This section determines the strain along [010] under uniaxial stress at which PtRu7 (Fmm2) attains a transverse strain of 0.51 %, with a tolerance of 0.04 %. All runs use GFN1-xTB in tblite. Only the settings -2, -1, +1 and +2 % can be computed.

The first run, at +2 %, gives -0.41 %.

At this stage the value is too low. Because a crystal that is stretched in one direction usually shrinks across it, the search moves to -1 %. The result is 0.24 %.

A straight line through the last two runs reaches the target at about -2.2 %. The nearest available setting is -2 %, and it gives 0.48 %.

This value is close enough to the target of 0.51 %. No further run is needed.